## Search among films that contain sulfur by ionisation energy

Calculations with PBE in VASP 6.6.1 are made, candidate by candidate, to find which of 16 films that contain sulfur reaches an ionisation energy of 4.453 eV within 0.080 eV.

The band gap of each candidate is known from earlier calculations and is listed below.

| candidate | crystal structure | film | band gap (eV) |
|---|---|---|---|
| ZnCd2S3(100) | I-4m2 | 6.1 Å | 1.813 |
| GaCuS2(11-20) | P3m1 | 5.7 Å | 0.919 |
| Y2Si2SO6(110) | – | 11 Å, S at the surface | 4.212 |
| CsRbGa2S4(100) | C2 | 7.1 Å | 2.889 |
| CdSO4(100) | Pmn2_1 | 16.4 Å | 2.755 |
| Sn5Se3S2(11-20) | R-3m | 6.3 Å | 0.417 |
| Ge4Se5S3(100) | C2 | 15.3 Å | 1.403 |
| Zn2CdSe2S(010) | Cm | 4.1 Å | 2.279 |
| Cd3Hg2SeS4(11-20) | R3m | 4.2 Å | 1.660 |
| Zn5Se3S2(100) | I-4m2 | 4.0 Å | 2.449 |
| Be2Cd2TeS3(11-20) | P3m1 | 5.9 Å | 1.837 |
| Cd2SeS(11-20) | – | 8 Å, Se at the surface | 1.783 |
| MgCd2SeS2(11-20) | P3m1 | 4.2 Å | 2.414 |
| ZrGeSO3(001) | – | 11 Å, S at the surface | 1.127 |
| Cu6Ag2SO3(0001) | – | 12 Å, S at the surface | 0.924 |
| TiS2(100) | Pca2_1 | 12.2 Å | 0.703 |

Among films that contain sulfur, a larger band gap has mostly gone with a higher ionisation energy in earlier results. The choice of candidate is guided by this.

For ZrGeSO3(001), the first candidate, an ionisation energy of 6.033 eV is obtained.

As the last value lies above the target, Sn5Se3S2(11-20), with a smaller band gap of 0.417 eV, follows. It yields 4.488 eV.

This crystal is therefore the one sought, and the search ends after two runs.